Screening crystals of two elements for a specified effective electron mass

Among 11 crystals of two elements, an effective electron mass of 0.24 mₑ (tolerance 0.02 mₑ) is sought. Each candidate is calculated in turn with LDA using GPAW. The structures used here come from an earlier relaxation with PBE. Earlier calculations give the minimum direct gap of each candidate:

| candidate | structure | minimum direct gap (eV) |
|---|---|---|
| MgS | P6_3mc | 3.1 |
| SrF2 | Pnma | 6.6 |
| CdTe | wurtzite | 0.4 |
| SnO2 | P6_322 | 1.9 |
| MgTe | P6_3mc | 2.1 |
| AlP | R-3m | 0.7 |
| Si5Ge | P3m1 | 1.1 |
| ZnTe | wurtzite | 0.9 |
| Nb2O5 | Pmm2 | 2.1 |
| GeO2 | P6_322 | 3.1 |
| ZnS | P6_3mc | 1.8 |

In earlier results for crystals of two elements, the effective electron mass is mostly larger when the minimum direct gap is larger. This is used to choose the next candidate.

1. The first candidate is ZnS, with a calculated effective electron mass of 0.15 mₑ.
2. Since the value is below the target, a candidate with a larger minimum direct gap follows: MgS, at 3.1 eV. Result: 0.25 mₑ.

It matches the target of 0.24 mₑ. Search complete after two runs.